## Screening crystals of space group Pm that contain nitrogen by band gap

Which of 12 crystals of space group Pm that contain nitrogen has a band gap of 3.43 eV, within 0.10 eV? We calculate the band gap for one candidate at a time with PBE in the unnamed code.

Earlier calculations provide the volume per atom of every candidate. We collect them in the following table.

```
candidate   volume per atom (Å³)
Ta2WCN2                   11.446
ScAlGa2N4                 12.160
SiGe5N8                   12.357
ZrSi2N4                   12.435
ZnSnN2                    14.072
HfSi2N4                   12.385
AlGa2As2N                 18.799
Ga2In2As3N                22.818
ZnAl6SiN8                 10.646
Si2Ge3SnN8                12.697
Hf4GeSnN8                 15.611
SiGeSn4N8                 15.193
```

For crystals of space group Pm that contain nitrogen, earlier results suggest that the band gap is mostly smaller where the volume per atom is larger. We let this guide the search.

Our first choice is ZnSnN2. Its band gap is 0.00 eV.

That is too low, so next comes a crystal with a smaller volume per atom: ZnAl6SiN8, whose volume per atom is 10.646 Å³. It gives 3.37 eV.

Its value matches the target of 3.43 eV within the tolerance, so this is the crystal the search was meant to find.